For Mg2Si (antifluorite), the task is to find the strain along [001] under uniaxial stress at which the uniaxial stress equals -3.6 GPa to within 0.3 GPa. The runs below are WC calculations done in SIESTA 5.4.2. Keep in mind that the settings are fixed in advance. Only -3, -1.5, +1.5 and +3 % can be used.

A first calculation at +1.5 % yields 1.7 GPa.
At this point the value is too high. It is known that more stretching needs more tensile stress, so the search moves to -3 %. The result there is -3.5 GPa.
Since this is close enough to -3.6 GPa, the search is complete.